## Finding a target extinction coefficient at 193 nm among crystals of three elements

Finding which of the 12 crystals of three elements has an extinction coefficient at 193 nm of 1.12, within 0.07, meant calculating the candidates one after the other, which I did with r2SCAN in VASP. Earlier calculations give the band gap for every candidate, and I have collected these in the following table.

| candidate | structure | band gap (eV) |
|---|---|---|
| VAuO3 | R-3 | 0.69 |
| Fe2CoSi | F-43m | 0.00 |
| FeRuSi4 | Pmma | 0.00 |
| Cu4AuSn | C2 | 0.00 |
| MgAs2P2 | P2_1/c | 0.41 |
| VCuO3 | R-3 | 0.71 |
| Al8Pt3Ru5 | Pm-3m | 0.00 |
| CdHg3S4 | Pm-3m | 0.00 |
| CdWSe4 | Pnc2 | 0.00 |
| Mg2AsP7 | P1 | 0.67 |
| Ba3PbO4 | Amm2 | 2.23 |
| VAgO3 | R-3 | 1.59 |

The choice was guided by earlier results for crystals of three elements, where those with a larger band gap mostly have a lower extinction coefficient at 193 nm.

I started with Fe2CoSi, whose extinction coefficient at 193 nm came out at 1.83. That is too high, so next I took a crystal with a larger band gap: VCuO3, whose band gap is 0.71 eV. It gave 0.59. A linear estimate from the last two results gives a band gap of roughly 0.41 eV, so I took MgAs2P2, the nearest of those left at 0.41 eV, and got 2.64. From a straight line through the last two results I estimated a band gap of about 0.63 eV, and Mg2AsP7, at 0.67 eV, was the closest one still untried. Its result was 2.67. Contrary to the rule of thumb, Mg2AsP7 took the value further from the target, which shows that the band gap does not decide everything. The search went on nonetheless. Being too high, the result pointed to a crystal with a larger band gap. That was VAuO3, at 0.69 eV, with a result of 1.08. This is therefore the crystal the search was meant to find, reached after five runs.